At which biaxial strain in the (0001) plane does the strain normal to the plane of Si2GeSn (P3m1) come to 1.5 %, within 0.1 %? The following runs with SevenNet-0 in SevenNet settle this. Runs are limited to -2, -1, +1 and +2 %, and no other setting can be chosen.

At +1 %, the first calculation gives −0.7 %. So far the result is too low, and a crystal that is stretched in a plane usually gets thinner across it. The search therefore moves to −1 %, on the side that corrects this, and obtains 0.8 %. A straight line through the last two runs reaches the target at about −1.9 %. The nearest setting available is −2 %, which gives 1.5 %. Since this is close enough to 1.5 %, within the tolerance, no further runs are needed. The search took three runs in total.